The aim is to find, among 13 films with (010) faces that contain oxygen, a crystal whose electron affinity is 5.44 eV within 0.10 eV. We calculate one candidate after another, using LDA in VASP 6.6.1. The calculations start from structures that had already been relaxed with PBE. Before starting, we gather the band gaps of the candidates from earlier calculations, as shown in the table below.

```json
[
  {"candidate": "SiGeO4(010)", "crystal structure": "Cmmm", "film": "9.3 Å", "band gap (eV)": 1.8},
  {"candidate": "Ge2N2O(010)", "crystal structure": "Cmc2_1", "film": "8.8 Å", "band gap (eV)": 1.6},
  {"candidate": "MgSn2O3(010)", "crystal structure": "P2_1/m", "film": "6.0 Å", "band gap (eV)": 1.4},
  {"candidate": "LaBO3(010)", "crystal structure": "P2_1/m", "film": "10.3 Å", "band gap (eV)": 3.7},
  {"candidate": "SiO2(010)", "crystal structure": "Cc", "film": "8.8 Å", "band gap (eV)": 1.6},
  {"candidate": "HfTiO4(010)", "crystal structure": "P2_1/c", "film": "9.5 Å", "band gap (eV)": 2.8},
  {"candidate": "ZrHf3O8(010)", "crystal structure": "Cmmm", "film": "10.4 Å", "band gap (eV)": 2.6},
  {"candidate": "ZrHfO4(010)", "crystal structure": "P2_1/m", "film": "7.2 Å", "band gap (eV)": 3.5},
  {"candidate": "GeSnO4(010)", "crystal structure": "Cmmm", "film": "10.0 Å", "band gap (eV)": 0.8},
  {"candidate": "NbVO5(010)", "crystal structure": "Cm", "film": "5.6 Å", "band gap (eV)": 2.0},
  {"candidate": "ZrO2(010)", "crystal structure": "P2_1/c", "film": "7.9 Å", "band gap (eV)": 2.2},
  {"candidate": "TiO2(010)", "crystal structure": "Pnma", "film": "3.8 Å", "band gap (eV)": 3.4},
  {"candidate": "YTaO4(010)", "crystal structure": "P2/c", "film": "16.6 Å", "band gap (eV)": 4.0}
]
```

Among films with (010) faces that contain oxygen, a larger band gap has mostly gone together with a smaller electron affinity in earlier results. This helps us decide which candidate to try.

The first candidate is GeSnO4(010), and its electron affinity comes out as 6.73 eV.

The result is above the target, so we pick a crystal with a larger band gap. SiGeO4(010), at 1.8 eV, gives 6.12 eV.

A straight line through the last two results puts the target at a band gap of about 2.9 eV. Of the candidates left, HfTiO4(010) comes nearest (2.8 eV), and it gives 5.06 eV.

A linear estimate from the last two results places the target near a band gap of 2.4 eV. The closest remaining candidate is ZrO2(010), at 2.2 eV, which gives 1.90 eV.

ZrO2(010) takes us further from the target, which the rule of thumb does not predict. The band gap alone does not decide the outcome, so the search goes on. To bring the result up, we choose NbVO5(010), whose band gap is smaller at 2.0 eV. The calculation gives 5.49 eV.

With this result inside the tolerance, the search has found its crystal after five runs.